Search over biaxial strain in the (001) plane for the band gap of Cs4SnS4 (P-43m)

The aim was a band gap of 2.281 eV for Cs4SnS4 (P-43m), with a tolerance of 0.006 eV, reached by varying the biaxial strain in the (001) plane. All runs were done in ABINIT 10.8.3 at the PBE level. Before these calculations, all structures had been relaxed with PBEsol. Runs were available for 0, +1.2, +2.4 and +3.6 %, and only for these.

Starting at 0 %, the calculation returned 2.409 eV.

The first run used a setting at one end of the range and gave a value that was too high. The search therefore moved to the only side left and tried +2.4 %, which gave 2.320 eV.

A straight line through the last two runs reached the target at about +3.5 %. The nearest available setting was +3.6 %, which gave 2.279 eV.

With this the target of 2.281 eV was met within the tolerance, and the search stopped.

Every run mentioned above appears in the table that follows, ordered as it was carried out.

```
strain (%)  band gap (eV)
0                   2.409
2.4                 2.320
3.6                 2.279
```